### Searching crystals of three elements for a given mean nearest-neighbour distance

Here the aim is to find, among 8 crystals of three elements, one with a mean nearest-neighbour distance of 2.1454 Å, within 0.0300 Å. The calculations use optB88-vdW in SIESTA 5.4.2 and cover one candidate at a time.

The table lists each candidate with its mean atomic mass, which is already known.

```
candidate  structure  mean atomic mass (u)
LiH2N       P4_2/ncm                   5.7
YScO3           C2/m                  36.4
Zn4As2S       P4/mmm                  63.3
SnSiO4         P-3m1                  35.1
SiSnP2         I-42d                  52.2
MgZnO2          R-3m                  30.4
NbVO5             Cm                  32.0
Fe2GeP         P-6m2                  53.8
```

Among crystals of three elements, the mean atomic mass and the mean nearest-neighbour distance mostly rise together. So a higher mean atomic mass points to a larger mean nearest-neighbour distance. This guides the next choice.

The first candidate is Zn4As2S. Its mean nearest-neighbour distance comes out as 2.5754 Å. Since this is too high, SiSnP2 is chosen next. Its mean atomic mass, 52.2 u, is lower. It gives 2.4451 Å. On a straight line through the last two points, the target lies at a mean atomic mass of about 26.7 u. MgZnO2, with 30.4 u, is nearest among those left. Its result is 2.1318 Å. This crystal is the one sought. The search took three runs.